This entry records a search for the strain along [001] under uniaxial stress at which ZrTiO4 (Cmmm) attains a uniaxial stress of -5.43 GPa to within 0.50 GPa, using rigid-ion Morse in LAMMPS 22 Jul 2025. For this question the available runs cover -1.5, -0.75, +0.75 and +1.5 % only.

A first calculation at -0.75 % returns -2.58 GPa. Given that more stretching needs more tensile stress, a result that is too high calls for a move toward -1.5 %. The run there gives -5.23 GPa. This meets the target of -5.43 GPa within the tolerance, and the search is complete.